### Screening crystals of space group R-3c by lattice parameter a

Which of the 10 crystals of space group R-3c has a lattice parameter a of 4.9888 Å, within 0.0500 Å, is found by calculating candidates in turn with LDA in CP2K 2026.2.

The following table lists the mean atomic mass of the candidates, which is known beforehand.

```
candidate  mean atomic mass (u)
Al2S3                      30.0
LaAlO3                     42.8
CdGeO3                     46.6
ScBS3                      30.4
ScBO3                      20.8
Ga2O3                      37.5
CdSeO3                     47.9
ScBSe3                     58.5
ZnCO3                      25.1
CaCO3                      20.0
```

For crystals of space group R-3c, earlier results indicate that the lattice parameter a is mostly larger where the mean atomic mass is higher. The choice of candidates follows this trend.

First candidate: ScBSe3, with 6.2129 Å. Too high. Next is a crystal with a lower mean atomic mass, namely Al2S3 (30.0 u), which gives 5.9832 Å. The last result is too high, so the next candidate has a lower mean atomic mass: CaCO3, with 20.0 u. It gives 4.9677 Å. The tolerance is met, and the search ends with this crystal.